Which of 16 crystals that contain lithium has a band gap of 2.52 eV, within 0.10 eV? Calculations with PBE in CP2K are run for one candidate at a time.

The table below lists the mean nearest-neighbour distance for each candidate. These values come from earlier calculations.

```
candidate            mean nearest-neighbour distance (Å)
Li2Au5 (C2/m)                                      2.753
LiNiBrO6 (P312)                                    1.900
LiIn2Pt (Heusler)                                  2.872
Li2AuBi (F-43m)                                    2.950
NaLi3Ge8N12 (Cm)                                   1.894
Li2Pd4BiAsO8 (P4mm)                                2.004
Li2ScInI6 (Fm-3m)                                  3.220
LiSc (P4/mmm)                                      3.014
Li6HS2Cl (C2)                                      2.139
LiS (P6_3/mmc)                                     2.377
LiPd2BiO4 (P4/nmm)                                 2.023
Li2InPb (P4/mmm)                                   3.052
LiY3TeSeS3 (P-6)                                   2.538
LiGaO2 (I4_1/amd)                                  1.996
Li2Cu2SnS4 (I-42m)                                 2.430
LiTa2Mo (Heusler)                                  2.773
```

Among crystals that contain lithium, a larger mean nearest-neighbour distance mostly goes with a smaller value of the band gap, according to earlier results. The search uses this relation.

The first candidate is Li2Au5. Its band gap comes out as 0.00 eV.

The result is below the target. Moving to a smaller mean nearest-neighbour distance leads to NaLi3Ge8N12, whose mean nearest-neighbour distance is 1.894 Å. The calculation gives 2.48 eV.

This crystal is therefore the one sought, and the search ends.